The task was to identify which of 10 crystals with the fluorite structure has a lattice parameter a of 6.366 Å within 0.080 Å. The lattice parameter a was computed successively for individual candidates with CHGNet 0.3.0 in the chgnet package. The candidates and their previously known mean atomic mass are as follows.

```json
[
  {"candidate": "RuSi2", "mean atomic mass (u)": 52.4},
  {"candidate": "CeO2", "mean atomic mass (u)": 57.4},
  {"candidate": "IrSn2", "mean atomic mass (u)": 143.2},
  {"candidate": "TiH2", "mean atomic mass (u)": 16.6},
  {"candidate": "SrCl2", "mean atomic mass (u)": 52.8},
  {"candidate": "PbF2", "mean atomic mass (u)": 81.7},
  {"candidate": "TiCl2", "mean atomic mass (u)": 39.6},
  {"candidate": "ZrH2", "mean atomic mass (u)": 31.1},
  {"candidate": "AuSn2", "mean atomic mass (u)": 144.8},
  {"candidate": "HfO2", "mean atomic mass (u)": 70.2}
]
```

The choice of candidates was guided by earlier results for crystals with the fluorite structure, in which a higher mean atomic mass mostly goes with a larger lattice parameter a.

1. For AuSn2, the first candidate, the calculation yields 6.816 Å.
2. The value lies above the target. The next candidate, IrSn2, has a lower mean atomic mass of 143.2 u and gives 6.418 Å.

As this value matches the target within the tolerance, the search ends with this crystal, after two runs in total.